# On the biaxial strain in the (110) plane required for a given in-plane stress of Nd2SbO2 (I4/mmm)

The question considered here is which biaxial strain in the (110) plane gives Nd2SbO2 (I4/mmm) an in-plane stress of 2.584 GPa, to within 0.300 GPa. It is answered with PET-OMat-S calculations carried out in UPET. The set of settings at which calculations were possible is limited to -2, -1, +1 and +2 %.

The first calculation, at -1 %, gives -1.405 GPa. The search has so far produced a value that is too low. As more stretching needs more tensile stress, the next run is made at +2 %, which returns 2.544 GPa. This value meets the target of 2.584 GPa within the tolerance, so no further runs are required.